At which share of Al replaced by Si does the mean nearest-neighbour distance of AlRu (CsCl type) reach 2.58 Å, to within 0.01 Å? Calculations with PBEsol in VASP 6.6.1 answer the question. The available runs cover 0, 25, 50, 75 and 100 % and nothing in between.

The search opens at 100 %, where the result is 2.52 Å. The search began at one boundary of the settings, where the value proved too low. Moving to the only side left, it tries 50 % and finds 2.54 Å. The value moved toward the target without reaching it. Going further on, to 25 %, gives 2.56 Å. That step went the right way but not far enough, so the next run goes further, to 0 %. It gives 2.58 Å. The value meets the target of 2.58 Å within the tolerance. The search is complete after four runs.